Problem: among 10 crystals of space group I-4m2 that contain nitrogen, find one with a volume per atom within 0.600 Å³ of 19.743 Å³. Method: GFN1-xTB, in tblite 0.8.0, calculating one candidate after another.

The following table gives the known mean atomic mass of each candidate.

```
candidate   mean atomic mass (u)
B7AsN6                     16.76
B7SbN6                     20.11
B7As2N5                    21.11
AlGa4As4N                  61.96
In5As4N                    88.78
Al3Ga2As4N                 53.41
B7Sb2N5                    27.80
B7PN6                      13.62
B3PN2                      15.24
Ti4CN                      36.25
```

Earlier calculations on crystals of space group I-4m2 that contain nitrogen show that the volume per atom mostly increases with the mean atomic mass. This rule, which we apply only to crystals of space group I-4m2 that contain nitrogen, guides the choice.

We start with B7SbN6. The calculation gives 7.430 Å³. Too low. We therefore choose Al3Ga2As4N, whose mean atomic mass is higher (53.41 u), and find 19.912 Å³. The result fits the target of 19.743 Å³, so this is the crystal we wanted. In all, the search took two runs.